Target: a band gap of 3.164 eV for Zn3Ga2O6 (R3m), within 0.040 eV. Variable: share of Ga replaced by Al. Method: HSE06 in VASP. Structural relaxation was done in advance, with PBE. For this search, runs are limited to 0, 25, 50, 75 and 100 %.

A first calculation at 100 % gives 3.306 eV. The first run used the outermost setting and gave a value that is too high. Only settings on one side remain, so the next run uses 50 %. It gives 2.944 eV. By a linear estimate through the last two points, the target lies at about 80 %. The next run uses 75 % and yields 3.170 eV. This is within the tolerance of the target, and the search stops after three runs.

The following table records each run in the sequence in which it was performed.

| share replaced (%) | band gap (eV) |
|---|---|
| 100 | 3.306 |
| 50 | 2.944 |
| 75 | 3.170 |